Which shear strain between [0001] and [1-100] gives Te (P3_121) the band gap we want

At what shear strain between [0001] and [1-100] does the band gap of Te (P3_121) come to 0.54 eV, to within 0.01 eV? I looked for it with mBJ, run in VASP. The crystal structures had been relaxed beforehand with HSE06, a different method from the one used here. The settings available to me are 0, +1.5, +3 and +4.5 %, and nothing in between.

The first run, at 0 %, gives 0.72 eV. My first run sat at the very end of the available settings. Its value came out too high. So the search can only move in one direction. I ran +1.5 % next. The result is 0.67 eV. The linear estimate from the last two runs is about +5.4 %. I used +4.5 %, the closest setting, and got 0.54 eV. That result meets the target within the tolerance. No further runs are needed.